Using GPAW 26.7.0 with r2SCAN+D3(BJ), candidates from 13 crystals of three elements are calculated one by one until the minimum direct gap matches 1.61 eV within 0.10 eV. The table below lists the formation energy of every candidate, taken from earlier calculations.

| candidate | structure | formation energy (eV/atom) |
|---|---|---|
| Hf2Se3S | P-3m1 | -1.645 |
| HgPbTe2 | R3m | -0.163 |
| HfSeS | P2_1/m | -1.731 |
| ScHO2 | Pnma | -2.856 |
| In4SeS3 | P1 | -0.732 |
| SrPbF4 | P4/nmm | -3.310 |
| WMoSe4 | Pmma | -0.697 |
| WMoSe4 | P-3m1 | -0.695 |
| AgBiF4 | R-3m | -2.065 |
| SiSnS4 | P3m1 | -0.588 |
| Ga2AsP | P3m1 | -0.455 |
| BaLi2S2 | P-3m1 | -1.888 |
| Hg2ICl | I4mm | -0.619 |

For crystals of three elements, the formation energy and the minimum direct gap mostly move in opposite directions in earlier results, with a higher formation energy going with a smaller minimum direct gap. The choice below follows this.

1. As a first candidate, BaLi2S2 gives 3.40 eV.
2. That is too high, so the next candidate should have a higher formation energy: Hg2ICl, with -0.619 eV/atom. It gives 2.82 eV.
3. Since the result is too high, we pick a crystal with a higher formation energy, namely HgPbTe2 (-0.163 eV/atom), and get 0.91 eV.
4. Next, a linear estimate from the last two results gives a formation energy of about -0.330 eV/atom, so Ga2AsP (-0.455 eV/atom) is calculated. It gives 1.34 eV.
5. From a linear estimate based on the last two results, the target lies near a formation energy of -0.638 eV/atom. We take SiSnS4 (-0.588 eV/atom) and get 1.65 eV.

The search among the candidates therefore ends with this crystal, whose result lies within the tolerance.